Searching films that contain gallium for a target electron affinity

Target: an electron affinity of 3.49 eV, tolerance 0.04 eV, among 10 films that contain gallium. The calculations use LAK in VASP and treat one candidate at a time. The crystal structures come from an earlier relaxation with PBEsol. The band gap of each candidate is known from earlier calculations and appears below.

```
candidate          crystal structure                     film  band gap (eV)
GaInAs2(100)                  Pmn2_1                    6.2 Å           0.76
Ba3GaN3(0001)                 P6_3/m                   11.4 Å           0.84
LiGaO2(100)                   Pna2_1                   13.5 Å           2.57
AlGaCu2O4(001)                  Pnnm                    5.8 Å           1.39
GaInSb2(11-20)                  P3m1                    8.9 Å           1.18
GaIn2N3(110)                       –  11 Å, Ga at the surface           0.69
AlGa2SbAs2(010)                 Imm2                    8.3 Å           1.11
GaIn4As2P3(11-20)                R3m                    6.2 Å           0.88
Al2GaInSb4(010)                   Cm                   11.0 Å           0.87
AlGaInAs3(11-20)                P3m1                    8.2 Å           1.54
```

Among films that contain gallium, earlier results show that a larger band gap mostly goes with a smaller electron affinity. This guides the choice.

1. The first calculation treats Al2GaInSb4(010) and yields 3.96 eV.
2. Since the value is too high, we choose GaInSb2(11-20), whose band gap is larger at 1.18 eV. Its result is 3.70 eV.
3. A linear estimate points to a band gap of roughly 1.43 eV. The closest remaining candidate is AlGaCu2O4(001), with 1.39 eV. It yields 3.46 eV.

That is within the tolerance, so this crystal is the one sought. The search stops here.